### Search over biaxial strain in the (0001) plane for a target phonon-limited electron mobility at 300 K in the strained plane in BeCdSeS (P3m1)

Sought here is the biaxial strain in the (0001) plane at which BeCdSeS (P3m1) attains a phonon-limited electron mobility at 300 K in the strained plane of 293.81 cm²/(V s), within 1.00 cm²/(V s), as calculated with PBEsol in Quantum ESPRESSO 7.5. For the mobility, the bands were fitted to HSE06 in VASP, and the electron–phonon couplings come from a GGA in Quantum ESPRESSO. At present, runs can be set up at -2.25, -1.5, -0.75 and 0 % only.

The search begins at 0 %, which gives 274.37 cm²/(V s). A value that is too low, from a first run at an extreme setting, leaves settings on one side only. Next in line was -0.75 %, which gave 286.30 cm²/(V s). From a linear estimate through the last two runs, the target lies at about -1.22 %. The closest setting, -1.5 %, gives 293.46 cm²/(V s). That is close enough to 293.81 cm²/(V s), so the search stops after three runs.